Finding the pressure that gives AlGaSe5 (I-4) its target volume per atom

This part of the work searches over pressure for AlGaSe5 (I-4) until its volume per atom matches 24.27 Å³ to within 0.09 Å³, using MS0 calculations in VASP 6.6.1. Only 0, 0.5, 1, 1.5 and 2 GPa are open to us as settings for the runs.

Starting from 1 GPa, we get 24.65 Å³.

So far the result is too high. Since pressure lowers the volume per atom, we moved to 1.5 GPa next, and that gave 24.28 Å³. That result falls inside the tolerance, which completes the search.